Task: find which of 11 crystals that contain phosphorus had a density of 5.05 g/cm³, within 0.10 g/cm³. The density was calculated with PBE in VASP 6.6.1, one candidate at a time. The mean atomic mass of each candidate was already known:

| candidate | structure | mean atomic mass (u) |
|---|---|---|
| Ga6Sb3As2P | P3m1 | 80.4 |
| BaPd2P2 | P4/mmm | 82.4 |
| SrHfP6 | Cm | 56.5 |
| Al6P5N | C222 | 27.6 |
| K3Bi2PS6 | P-3m1 | 63.2 |
| Al4SbP3 | P-43m | 40.3 |
| AlIn3As2P2 | Pm | 72.9 |
| Al6AsP5 | R3 | 32.6 |
| AlInAsP | P-4m2 | 61.9 |
| MgVAsP | P-3m1 | 45.3 |
| AlGaIn2AsP3 | R3m | 61.8 |

Earlier results for crystals that contain phosphorus showed that those with a higher mean atomic mass mostly had a higher density. This guided the choice of candidates. The first crystal calculated was SrHfP6, with a result of 4.64 g/cm³. Since the value was too low, the next candidate needed a higher mean atomic mass. K3Bi2PS6, at 63.2 u, was run and gave 4.05 g/cm³. K3Bi2PS6 went the wrong way, against the rule of thumb. The mean atomic mass evidently did not decide the result alone. Continued. To bring the value up toward the target, a higher mean atomic mass was tried: Ga6Sb3As2P, at 80.4 u, which gave 5.06 g/cm³. That matched the target of 5.05 g/cm³ within the tolerance, and the search among crystals stopped here.